Tuning the electron affinity of GaAs (zinc blende) by thickness of a film with (110) faces

The aim is the thickness of a film with (110) faces that brings the electron affinity of GaAs (zinc blende) to 3.596 eV within 0.030 eV. The calculations use HSE06@PBE in GPAW 26.7.0. The crystal structures had been relaxed with PBE before these calculations. Calculations are available only at 4.1, 8.2, 12.2 and 16.3 Å.

Starting at 12.2 Å, we obtain 3.769 eV. The value is too high. One run cannot indicate the direction, so we add a second run at 8.2 Å, which gives 3.603 eV. This result lies within the tolerance, which ends the search after two runs.